The question here is which of 12 crystals that contain iridium has a formation energy of -2.43 eV/atom, to within 0.08 eV/atom. I calculated the formation energy of the candidates one after another with vdW-DF-C09, using SIESTA.

Table 1 lists the mean nearest-neighbour distance of each candidate, taken from earlier calculations.

| candidate | mean nearest-neighbour distance (Å) |
|---|---|
| PdIrGe (Pm) | 2.48 |
| LaIr5 (P6/mmm) | 2.71 |
| IrRu (C2/m) | 2.66 |
| IrO2 (Pa-3) | 1.99 |
| SrIrO3 (cubic perovskite) | 2.14 |
| CoPtIr2Si4 (Pm) | 2.37 |
| Ir3Ru (Imm2) | 2.68 |
| IrSi (P2_13) | 2.48 |
| NbV2IrO8 (C2/m) | 1.93 |
| Ti5Ir3 (P4/mmm) | 2.67 |
| IrRu5 (R32) | 2.64 |
| Co2NiIr (Pmm2) | 2.50 |

Among crystals that contain iridium, a larger mean nearest-neighbour distance has in earlier calculations mostly gone together with a higher formation energy, and I relied on this to choose the next candidate.

I started the search with IrRu, whose formation energy came out as -0.04 eV/atom.

With the result too high, I selected NbV2IrO8, which has a smaller mean nearest-neighbour distance of 1.93 Å. It yielded -2.41 eV/atom.

This matches the target of -2.43 eV/atom within the tolerance, so the search ended here after two runs.